This report tracks a search among 11 films that contain aluminium for an ionisation energy of 5.8 eV within 0.1 eV, using HSE03 in VASP, one candidate per run. All calculations use structures relaxed with PBEsol.

Known band gap of the candidates, from earlier calculations:

| candidate | crystal structure | film | band gap (eV) |
|---|---|---|---|
| Al4GaP5(11-20) | R3m | 7.7 Å | 1.853 |
| AlGaInBiSb4(100) | I-4 | 12.8 Å | 0.862 |
| AlCuSe2(110) | I-42d | 5.9 Å | 1.312 |
| AlGaInP3(11-20) | P3m1 | 5.9 Å | 0.990 |
| LiAlS2(11-20) | P3m1 | 5.6 Å | 3.743 |
| Al6SbAs2P3(100) | C2 | 6.0 Å | 0.468 |
| Al2AsP(11-20) | R3m | 5.9 Å | 0.750 |
| AlF3(10-10) | R-3c | 7.1 Å | 8.000 |
| SrCaAl4Si4(11-20) | – | 8 Å, Ca at the surface | 0.825 |
| AlGa3Sb4(010) | Cm | 10.8 Å | 0.893 |
| Sc2AlIn3N6(010) | – | 10 Å, N at the surface | 1.060 |

The choice is guided by earlier results for films that contain aluminium: there, a larger band gap mostly means a higher ionisation energy.

1. Run 1, AlCuSe2(110): 6.1 eV.
2. Above target. The next candidate, AlGaInP3(11-20), has a smaller band gap of 0.990 eV and gives 5.8 eV.

That matches the target of 5.8 eV, so this crystal is the one sought. The search ends after two runs.